Among 12 crystals of space group P6/mmm I want to find one with a density of states near the Fermi level of 0.569 states/eV per atom, within 0.030 states/eV per atom. The density of states near the Fermi level is computed with LDA in GPAW 26.7.0 for one candidate after another.

Here is the mean nearest-neighbour distance of each candidate, as found in earlier calculations.

| candidate | mean nearest-neighbour distance (Å) |
|---|---|
| Ta4Al3 | 2.6093 |
| Ta | 2.6719 |
| BaSi2 | 2.7063 |
| YB2 | 2.1365 |
| Li2Zn | 2.5076 |
| NaAu2 | 2.7569 |
| LaPd5 | 2.7086 |
| ScNbB4 | 1.9904 |
| ZrB2 | 2.0404 |
| HfB2 | 2.0210 |
| LaRu3Si2 | 2.5392 |
| NiGe | 2.4034 |

Among crystals of space group P6/mmm, a larger mean nearest-neighbour distance has mostly gone with a higher density of states near the Fermi level in earlier results, so I let that steer the search.

The first candidate is Ta4Al3. It gives 0.821 states/eV per atom. That is too high, so I turn to a crystal with a smaller mean nearest-neighbour distance: NiGe, at 2.4034 Å. It gives 0.598 states/eV per atom. That is within the tolerance, so this is the crystal I was looking for.